Among 11 crystals of space group Fm-3m, we look for one with a maximum lasting d-shell moment of 1.127 μB, within 0.080 μB. We calculate candidates one by one with PBEsol+DMFT in w2dynamics. All structures here are relaxed beforehand with r2SCAN. The calculations assume a paramagnet at 600 K.

From earlier calculations, each candidate has the following maximum instantaneous d-shell moment:

```json
[
  {"candidate": "HfTiBr6", "max. instantaneous moment of a d shell (μB)": 2.10},
  {"candidate": "HfVF6", "max. instantaneous moment of a d shell (μB)": 2.98},
  {"candidate": "Ti6AlSnC2", "max. instantaneous moment of a d shell (μB)": 1.61},
  {"candidate": "K2TaRuO6", "max. instantaneous moment of a d shell (μB)": 2.57},
  {"candidate": "AlFe6SnC2", "max. instantaneous moment of a d shell (μB)": 1.92},
  {"candidate": "HfTiF6", "max. instantaneous moment of a d shell (μB)": 2.00},
  {"candidate": "HfTiIr6", "max. instantaneous moment of a d shell (μB)": 1.56},
  {"candidate": "TiSnH6", "max. instantaneous moment of a d shell (μB)": 2.28},
  {"candidate": "K2ZrRuO6", "max. instantaneous moment of a d shell (μB)": 1.97},
  {"candidate": "HfTiCl6", "max. instantaneous moment of a d shell (μB)": 2.08},
  {"candidate": "Fe7Cu", "max. instantaneous moment of a d shell (μB)": 2.43}
]
```

Earlier results for crystals of space group Fm-3m show that those with a larger maximum instantaneous d-shell moment mostly have a larger maximum lasting d-shell moment. We use this to guide the choice.

For Ti6AlSnC2, our first candidate, the maximum lasting d-shell moment is 0.154 μB. The result falls short, so we pick HfTiCl6, whose maximum instantaneous d-shell moment is larger at 2.08 μB. We obtain 1.922 μB. A linear estimate from the last two results points to a maximum instantaneous d-shell moment of about 1.87 μB. We take AlFe6SnC2, at 1.92 μB the closest remaining candidate, and obtain 0.872 μB. We fit a straight line to the last two results and read off a maximum instantaneous d-shell moment of about 1.96 μB. Next is K2ZrRuO6, whose maximum instantaneous d-shell moment of 1.97 μB is closest. It gives 1.090 μB. This crystal meets the requirement, and we end the search.